### Identifying one of the crystals of space group P-3m1 with a specified density

This entry records a search among 11 crystals of space group P-3m1 for one with a density of 14.529 g/cm³, to within 0.300 g/cm³. Candidates are calculated one after another using r2SCAN in the unnamed code.

The mean atomic mass is already known for every candidate and is listed below.

| candidate | mean atomic mass (u) |
|---|---|
| Zr2HfSe6 | 92.75 |
| Hf2CO | 96.25 |
| MgHfIn2O6 | 52.84 |
| Ta4W5 | 182.56 |
| AlGa2Co2 | 56.86 |
| In3Au2 | 147.68 |
| AlAg | 67.43 |
| TaWC2 | 97.20 |
| In2O3 | 55.53 |
| TiNbN2 | 42.20 |
| MnCu2N2 | 42.01 |

In earlier work on crystals of space group P-3m1, crystals with a higher mean atomic mass have mostly shown a higher density. The next candidate is chosen with this in mind.

Starting with Hf2CO, the result was 13.118 g/cm³. As the value is too low, the search moved to a higher mean atomic mass, choosing TaWC2 (97.20 u). The calculation gave 14.583 g/cm³. The result matches the target of 14.529 g/cm³, so this is the crystal that was looked for. The search took two runs.